This section seeks the strain along [010] under uniaxial stress that brings the minimum direct gap of Ge2SiN4 (Pm) to 3.111 eV within 0.004 eV, using a series of LDA calculations in VASP. The set of settings at which calculations were possible is limited to -2, -1, 0, +1 and +2 %.

The search begins at 0 %, where the value obtained is 3.140 eV. The value lies above the target. To establish the direction in which to proceed, a second run is made at −2 %, with the result 3.155 eV. As the last step led away from the target, the next setting, +2 %, is chosen on the other side. It gives 3.066 eV. The target therefore lies between the results at 0 % and +2 %, and the next calculation is placed at +1 %, between the two. It gives 3.110 eV. With this result inside the tolerance, the search is complete after four runs. The runs, when interpolated, suggest that the value would equal 3.111 eV exactly at about +0.97 %.